Runs with PBEsol in VASP determine the biaxial strain in its plane at which ScGeBiTe4 (single layer) has an effective hole mass of 0.514 mₑ, within 0.007 mₑ. Runs are possible at 0, +0.5, +1 and +1.5 % only.

A first run at +1 % returns 0.467 mₑ.

Too low so far. Since one run cannot show the direction, the search tries 0 % next, which gives 0.373 mₑ.

A straight line through the two latest results meets the target near +1.50 %. The closest available setting is +1.5 %, which gives 0.517 mₑ.

With this result inside the tolerance, the search concludes after three runs.